### Band gap of MoS2 (single layer) as a function of strain along the line at right angles to a shortest lattice vector under uniaxial stress

Which strain along the line at right angles to a shortest lattice vector under uniaxial stress gives MoS2 (single layer) a band gap of 1.70 eV, within 0.01 eV? This is found by calculation, with SCAN in VASP. Relaxation of the structures was done first, with PBE. Runs are possible only at 0, +0.5, +1 and +1.5 %.

A first run is made at 0 %. It gives 1.75 eV. The first run used the setting at one end of the range, and its value was too high. Only settings on one side remain, so +1 % is next. It gives 1.66 eV. A straight line through the last two runs reaches the target at about +0.56 %. The nearest available setting, +0.5 %, gives 1.71 eV. That is within the tolerance, so the search ends here.